For ZrSiC2 (P6_3mc), the strain along [0001] under uniaxial stress that gives a transverse strain of -0.173 %, within 0.020 %, is sought here with PBEsol in Quantum ESPRESSO. The accessible settings are limited to -1, -0.5, +0.5 and +1 %, and no intermediate values can be run.

A first run at +0.5 % yields -0.125 %. Physically, a crystal that is stretched in one direction usually shrinks across it. The value so far being too high, the next run uses +1 % and produces -0.245 %. None of the available settings gives a result within the tolerance. The target of -0.173 % falls between the results of the neighbouring settings +0.5 % and +1 %. +0.5 % is the closer of the two, with -0.125 %, and a straight line between both results meets the target at about +0.70 %.